### Search for a target band gap among crystals with the antifluorite structure

The question was which of 8 crystals with the antifluorite structure had a band gap of 3.302 eV, within 0.100 eV. I calculated the band gap for one candidate at a time with PBE+D3 in GPAW 26.7.0. Values of volume per atom for all candidates were available from earlier calculations, as follows:

| candidate | volume per atom (Å³) |
|---|---|
| Mg2Sn | 25.4 |
| Li2O | 8.1 |
| Ga2Au | 19.1 |
| Li2Te | 21.9 |
| Li2Se | 17.2 |
| K2Te | 45.1 |
| Mg2Si | 20.7 |
| Li2S | 14.9 |

For crystals with the antifluorite structure, a larger volume per atom had mostly gone with a smaller band gap in earlier results. I chose candidates with that in mind. The first candidate was Li2Se, and its band gap came out as 2.929 eV. Since the value was too low, I went for Li2S, with a smaller volume per atom of 14.9 Å³. It came out at 3.356 eV. That matched the target of 3.302 eV within the tolerance, which made this crystal the answer.